Searching crystals that contain silver for a target mean nearest-neighbour distance

The question is which of 13 crystals that contain silver has a mean nearest-neighbour distance of 2.88 Å, within 0.02 Å. We calculate the mean nearest-neighbour distance for one candidate at a time, with PBE in GPAW.

The table below lists the mean atomic mass of each candidate, which is already known.

| candidate | structure | mean atomic mass (u) |
|---|---|---|
| AlAgB4C4 | P2/m | 22.61 |
| AgCl | rock salt | 71.66 |
| CrAgSe2 | R-3m | 79.45 |
| Cs4AgF5 | C2/m | 73.45 |
| InAg3 | Cmmm | 109.61 |
| Al2CuAg | P3m1 | 56.34 |
| AgI | CsCl type | 117.39 |
| ZnAg3 | Cu3Au type | 97.25 |
| MnAgSi | half-Heusler | 63.63 |
| AlGaAg2Te4 | I-4 | 102.86 |
| AgTeSe2 | I4/mmm | 98.35 |
| LiAg | I4_1/amd | 57.41 |
| Rb2TiAgF6 | Fm-3m | 44.07 |

For crystals that contain silver, earlier results indicate that the mean nearest-neighbour distance is mostly larger when the mean atomic mass is higher. The next candidate is chosen with this in mind.

1. The first candidate is AgCl. Its mean nearest-neighbour distance comes out as 2.80 Å.
2. The result is below the target. We therefore choose a candidate with a higher mean atomic mass, namely CrAgSe2 (79.45 u), and obtain 2.65 Å.
3. Contrary to the rule of thumb, CrAgSe2 took us further from the target. The mean atomic mass evidently does not decide everything, and the search goes on. We are below the target and go to a higher mean atomic mass: the calculation for ZnAg3, with a mean atomic mass of 97.25 u, yields 2.89 Å.

The search is complete: this is the crystal we were after, found after three runs.